Our target is an effective electron mass of 0.678 mₑ, with a tolerance of 0.020 mₑ. The candidates are 13 crystals of space group I4mm. We compute their effective electron masses one by one with r2SCAN in VASP. We already know the band gap for every candidate from earlier calculations. They are collected in the following table.

```
candidate    band gap (eV)
Rb2KAsCl5F           3.775
Ca3ZrHfO7            3.774
KNa2CuO2             2.026
Ba4BiPSe             0.671
BaSrCa2Sb2O          0.984
Ba4BiPS              0.856
Ba3HfGeO7            2.995
Rb2SnI4BrCl          0.759
LuYCl5F              4.489
Ba4BiPO              0.897
LaScZnO4             0.776
BaCaHf2O6            4.266
Ca2Pb2BiSbS          0.893
```

Earlier results give us a guide for crystals of space group I4mm. The band gap and the effective electron mass mostly rise together in them. So a larger band gap points to a larger effective electron mass.

We start with Ca3ZrHfO7. The calculation gives 0.555 mₑ.

We are below the target. We therefore move to a larger band gap. The candidate LuYCl5F has 4.489 eV and gives 0.692 mₑ.

The value matches the target within the tolerance. This crystal is the one sought, found after two runs.